Search over thickness of a film with (110) faces for a target ionisation energy of GaAs (zinc blende)

At which thickness of a film with (110) faces does the ionisation energy of GaAs (zinc blende) come to 4.899 eV, within 0.004 eV? I used PBE calculations in GPAW to find out. I can only run the calculation at the following settings: 6.1, 10.2, 14.2 and 18.3 Å.

My first run was at 10.2 Å, and the result is 4.935 eV. This is above the target. To learn which way to go, I made a second run at 6.1 Å and obtained 5.022 eV. The step took the result away from the target, so I tried 14.2 Å instead, which gives 4.909 eV. Not yet far enough, though in the right direction. At 18.3 Å the result is 4.899 eV. That result lies close enough to the target of 4.899 eV, and the search stops after four runs.